Matching a wanted change in volume per atom within a set of indium-doped crystals that contain carbon

Which of these 9 indium-doped crystals that contain carbon has a change in volume per atom of 2.073 %, within 0.070 %? To find out, we calculate the change in volume per atom candidate by candidate, with PBEsol in the unnamed code.

From earlier calculations, the distance to the site's neighbours of each candidate is already known. The values are listed below.

```json
[
  {"candidate": "Y3SnC", "crystal structure": "Pm-3m", "defect": "In-doped, cell of 40 atoms", "mean distance to neighbours (Å)": 3.4183},
  {"candidate": "Si2GeSnC2", "crystal structure": "P3m1", "defect": "In-doped, cell of 36 atoms", "mean distance to neighbours (Å)": 2.1848},
  {"candidate": "HfTiSiC", "crystal structure": "Pm", "defect": "In-doped, cell of 32 atoms", "mean distance to neighbours (Å)": 2.7042},
  {"candidate": "TaC", "crystal structure": "rock salt", "defect": "In-doped, cell of 54 atoms", "mean distance to neighbours (Å)": 2.2831},
  {"candidate": "Si3CO8", "crystal structure": "C2", "defect": "In-doped, cell of 48 atoms", "mean distance to neighbours (Å)": 2.0491},
  {"candidate": "Si6GeC5", "crystal structure": "Pmm2", "defect": "In-doped, cell of 48 atoms", "mean distance to neighbours (Å)": 2.1813},
  {"candidate": "Sc4C3", "crystal structure": "I-43d", "defect": "In-doped, cell of 28 atoms", "mean distance to neighbours (Å)": 2.2758},
  {"candidate": "Ti2SnC", "crystal structure": "P6_3/mmc", "defect": "In-doped, +1.6% biaxial strain in the (0001) plane, cell of 32 atoms", "mean distance to neighbours (Å)": 3.0731},
  {"candidate": "SiGe6C", "crystal structure": "P3m1", "defect": "In-doped, cell of 32 atoms", "mean distance to neighbours (Å)": 2.5286}
]
```

Among indium-doped crystals that contain carbon, a larger distance to the site's neighbours has mostly gone together with a smaller change in volume per atom in earlier results. This helps us decide which candidate to try next.

The first candidate is In-doped TaC, and its change in volume per atom comes out as 0.680 %. That lies below the target, so we look for a smaller distance to the site's neighbours. The choice is In-doped Si3CO8, whose distance to the site's neighbours is 2.0491 Å, and the result is 3.739 %. From a linear estimate based on the last two runs, the target should lie at a distance to the site's neighbours near 2.1765 Å. The closest candidate left is In-doped Si6GeC5, with 2.1813 Å. Its result is 2.029 %. Since this falls within the tolerance, this crystal is the answer, found after three runs.